Adjusting biaxial strain in the (0001) plane to reach a chosen density in Ga2InN3 (P3m1)

I wanted to find the biaxial strain in the (0001) plane at which the density of Ga2InN3 (P3m1) reaches 6.554 g/cm³, within 0.020 g/cm³, using PBEsol calculations in Quantum ESPRESSO. Only the settings -2, -1, 0, +1 and +2 % are open to me for calculations.

Starting point: -2 %, result 6.661 g/cm³. So far the result is too high. It is known that stretching a crystal usually lowers its density. On that basis I continued with -1 %, which gave 6.564 g/cm³. At -1 % I obtained 6.564 g/cm³, which meets the target. In total I needed two runs.